Among 8 crystals of space group Pmmm that contain oxygen, one with a maximum zone-centre phonon frequency without LO shift of 859.09 cm⁻¹ (tolerance 20.00 cm⁻¹) is sought. Each candidate is calculated in turn with SevenNet-l3i5 in SevenNet. Volume per atom for each candidate, from earlier calculations:

```
candidate,volume per atom (Å³)
HfNb3O8,12.421
CaCuSeO,18.724
HfTi2TaO8,11.656
HfSiGe2O8,10.171
Zr2HfSiO8,11.931
WSi2PbO8,10.882
CaCuTeO,22.455
CaCuSO,16.291
```

Earlier results for crystals of space group Pmmm that contain oxygen show that those with a larger volume per atom mostly have a lower maximum zone-centre phonon frequency without LO shift. This guides the choice.

HfSiGe2O8 comes first and yields 881.37 cm⁻¹.

Above the target, so a larger volume per atom is needed: WSi2PbO8, at 10.882 Å³, gives 847.26 cm⁻¹.

WSi2PbO8 gives 847.26 cm⁻¹ and meets the target. Total: two runs.